### Which of the crystals that contain germanium reaches the wanted mean nearest-neighbour distance

Task: among 10 crystals that contain germanium, find one whose mean nearest-neighbour distance is 2.86 Å, within 0.02 Å. The mean nearest-neighbour distance comes from PBE calculations in VASP 6.6.1, done one at a time.

For each candidate, the mean atomic mass is already available:

| candidate | structure | mean atomic mass (u) |
|---|---|---|
| Ge3Sn2C3 | Pm | 61.42 |
| GeSnTe4 | Cmmm | 116.96 |
| LiFe6Ge3Sn | R3m | 61.69 |
| Ti4Si3Ge | Cmmm | 43.54 |
| La2GePbO6 | I4/m | 65.36 |
| Pd6SiGe2 | P3 | 90.21 |
| MnNiRhGe | F-43m | 72.29 |
| TiTaSiGe | Pmmn | 82.38 |
| Si3Ge4Sn3 | Cm | 73.09 |
| Si4GeC5 | R3m | 24.50 |

In crystals that contain germanium, as earlier results show, the mean nearest-neighbour distance mostly rises with the mean atomic mass: a higher mean atomic mass goes with a larger mean nearest-neighbour distance. This guides the search.

First comes La2GePbO6, with a mean nearest-neighbour distance of 2.07 Å. The value lies below the target, so the next candidate needs a higher mean atomic mass. GeSnTe4, with 116.96 u, gives 2.87 Å. This is the crystal the search was aiming for.